The task is to find, among 13 crystals of space group P-3m1, a crystal with a minimum direct gap of 1.725 eV, to within 0.070 eV, calculating one candidate at a time with LDA in GPAW 26.7.0. The geometries used here come from an earlier relaxation with PBEsol. The table below gives the mean atomic mass, which we already have for each candidate.

```
candidate  mean atomic mass (u)
Ce2HfO6                   61.64
ZrPb2O6                   66.85
Pb3Te2Se                 159.30
ScGaCu2O4                 38.22
Sc2AlN3                   26.49
Ba2GeTe3                 121.68
K3NaS2O8                  23.74
YGa2InO6                  43.92
Li2ZrN2                   26.62
Sr3P2                     64.96
Pb2SeS                   131.36
Rb4PdPtC4                 69.14
KLiNb2Se4                 68.47
```

We lean on earlier results for crystals of space group P-3m1 here, which show that those with a higher mean atomic mass mostly have a smaller minimum direct gap.

Our first pick is Sr3P2. It comes out at 1.052 eV. Since that is too low, YGa2InO6, with a lower mean atomic mass of 43.92 u, is next. Result: 2.163 eV. Following a straight line through the last two results lands at a mean atomic mass near 52.21 u. Ce2HfO6, at 61.64 u, is the nearest remaining match, and it gives 1.698 eV. This is the one we wanted, and the search ends after three runs.